The task is to pick out, from 12 crystals that contain neodymium, a crystal whose Debye temperature is 171 K within 10 K. Each candidate is calculated in turn with MACE-MPA-0, using MACE 0.3.16. From earlier calculations, the mean nearest-neighbour distance of each candidate is already known. Here they are:

| candidate | mean nearest-neighbour distance (Å) |
|---|---|
| NdMn6Si6 (P6/mmm) | 2.4774 |
| LaNd3Zr4O14 (R-3m) | 2.1803 |
| NdMn6SiGe5 (P-6m2) | 2.5556 |
| NdAlAu (P6_3/mmc) | 2.8687 |
| Nd2AlGaO6 (R-3) | 2.0159 |
| NdFe3B4 (Pm) | 2.0019 |
| CsNdNi4As4 (C2/m) | 2.5290 |
| Nd2TiAlO6 (P4/mmm) | 2.0607 |
| LaNdO3 (P3m1) | 2.4152 |
| NaNdZr2O6 (Fm-3m) | 2.2471 |
| NdGaGe (P-6m2) | 2.7224 |
| LaNd (R-3m) | 3.7124 |

Among crystals that contain neodymium, a larger mean nearest-neighbour distance has mostly gone with a lower Debye temperature in earlier results. That helped decide which candidate to try.

First came NdFe3B4. Its Debye temperature came out at 528 K.

Since the result is above the target, I moved to a larger mean nearest-neighbour distance and took NdAlAu (2.8687 Å), which gave 225 K.

That is too high, so the next candidate has a larger mean nearest-neighbour distance: LaNd, with 3.7124 Å. It gave 166 K.

That matches the target of 171 K within the tolerance, so this is the crystal I was looking for. It took three runs to find it.